Search over strain along [001] under uniaxial stress for a target density of Si3Ge2PbC2 (Cmm2)

Target: a density of 5.53 g/cm³ (tolerance 0.01 g/cm³) for Si3Ge2PbC2 (Cmm2), to be reached by adjusting the strain along [001] under uniaxial stress. Method PBE, code VASP. The available settings are -3, -2, -1 and 0 %, and runs at any other setting are not possible.

Run 1, at −2 %: 5.57 g/cm³.

The result so far is too high, and stretching a crystal usually lowers its density. This points to −1 %. Result: 5.54 g/cm³. That meets the target of 5.53 g/cm³. Search complete.